Task: among 16 crystals of three elements, find one whose formation energy is -2.721 eV/atom, within 0.100 eV/atom. The formation energy comes from SevenNet-0+D3(BJ) calculations in SevenNet, done one at a time. For each candidate, the mean nearest-neighbour distance is already known from previous calculations. The table lists these values.

| candidate | structure | mean nearest-neighbour distance (Å) |
|---|---|---|
| ZrHfO4 | P2_1/m | 2.07 |
| SiGeO4 | I4_1md | 1.79 |
| Bi3AsO7 | P-1 | 2.01 |
| Zn2GeO4 | spinel | 1.89 |
| GaInTe2 | P-6m2 | 2.69 |
| HfGeO4 | Pc | 1.88 |
| ScNbAs2 | P-6m2 | 2.62 |
| LiGaO2 | P4_12_12 | 1.87 |
| Ga2AsP | R3m | 2.38 |
| MgMnSe2 | P-4m2 | 2.54 |
| Hf2TiO6 | P-3m1 | 2.11 |
| ZrGeO4 | Pmn2_1 | 1.96 |
| Mg2Br3Cl | P2/m | 2.60 |
| CsRbS | P4/nmm | 3.27 |
| MgZnCl4 | P2/m | 2.47 |
| Bi3SbTe6 | Pm | 3.07 |

Previous results for crystals of three elements suggest a link: a larger mean nearest-neighbour distance mostly comes with a higher formation energy. The choice of candidates follows this.

1. The search starts with ScNbAs2, which gives -0.968 eV/atom.
2. Since the value is too high, HfGeO4 is chosen next for its smaller mean nearest-neighbour distance, 1.88 Å. It gives -2.679 eV/atom.

HfGeO4 meets the target with -2.679 eV/atom, after two runs.